The search covers 8 crystals of space group P-42m for an estimated Vickers hardness of 11 GPa ± 1 GPa. Each candidate is calculated separately with PBEsol in VASP. Earlier calculations give the volume per atom for each candidate:

| candidate | volume per atom (Å³) |
|---|---|
| Ga4SbAsP2 | 22.68 |
| Al2GaInN4 | 11.83 |
| AlGa2InSb4 | 30.19 |
| Ga4AsPN2 | 15.88 |
| AlGaIn2Sb4 | 31.67 |
| In4SbAsP2 | 28.29 |
| In4AsPN2 | 20.58 |
| AlGaB2N4 | 8.20 |

Earlier results for crystals of space group P-42m mostly pair a larger volume per atom with a lower estimated Vickers hardness. The next candidate is chosen on that basis.

1. Starting with In4SbAsP2, the calculated estimated Vickers hardness is 4 GPa.
2. The result is below target. Next is In4AsPN2, with a smaller volume per atom of 20.58 Å³, giving 5 GPa.
3. Al2GaInN4 follows, chosen for its smaller volume per atom of 11.83 Å³. Result: 14 GPa.
4. Linear estimate: volume per atom near 14.75 Å³. The nearest remaining candidate, Ga4AsPN2 at 15.88 Å³, gives 9 GPa.

Search closed without a match after four runs. The results so far and the search rule indicate that the wanted crystal should have a volume per atom between 11.83 Å³ and 15.88 Å³. None of the untried candidates falls in that interval. Closest result: Ga4AsPN2, at 9 GPa.